Which of 11 crystals that contain antimony has a band gap of 0.7 eV, within 0.1 eV? We calculate the band gap for one candidate at a time, with HSE06 in VASP 6.6.1. All structures are first relaxed with PBE. Only then do we compute the values. We already know the mean atomic mass for each candidate:

| candidate | structure | mean atomic mass (u) |
|---|---|---|
| Li2Sb2Se3S | Pm | 66 |
| Ga4BiSb3 | P-43m | 107 |
| Ba2LaSbO6 | R-3 | 63 |
| AlGaSbN | Pmc2_1 | 58 |
| Al4SbAs2P | P3m1 | 51 |
| Al2Ga3Sb2As3 | R3m | 73 |
| La2SbClF2 | P4mm | 79 |
| AgSbO3 | Fd-3m | 56 |
| Al12SbAs9P2 | Pm | 49 |
| Cs4BiSbCl12 | P-3m1 | 72 |
| Ge2BiSbTe5 | Cm | 124 |

Among crystals that contain antimony, a higher mean atomic mass mostly goes with a smaller band gap, as earlier results show. This guides our next pick. Ga4BiSb3 goes first. It gives 0.0 eV. Too low. La2SbClF2 has a lower mean atomic mass, 79 u. Its result is 0.7 eV. So this crystal is the one we want. The search ends.